**Finding the biaxial strain in the (0001) plane at which PtSe2 (CdI2 type) reaches a given volume per atom**

The question was which biaxial strain in the (0001) plane gave PtSe2 (CdI2 type) a volume per atom of 19.85 Å³, within 0.01 Å³. It was answered with calculations using PBE+D3(BJ) in GPAW 26.7.0. The set of settings at which runs could be made was restricted to 0, +0.5, +1 and +1.5 %.

The first run, at +0.5 %, gave 19.81 Å³. The current value was too low, and stretching a crystal usually gives it more volume. Accordingly, +1 % was chosen as the next setting. Its run gave 19.87 Å³. No setting satisfied the tolerance. The results for the neighbouring settings +0.5 % and +1 % enclosed the target of 19.85 Å³, and the closer one was for +1 %, at 19.87 Å³. A straight line through both results crossed the target at about +0.83 %.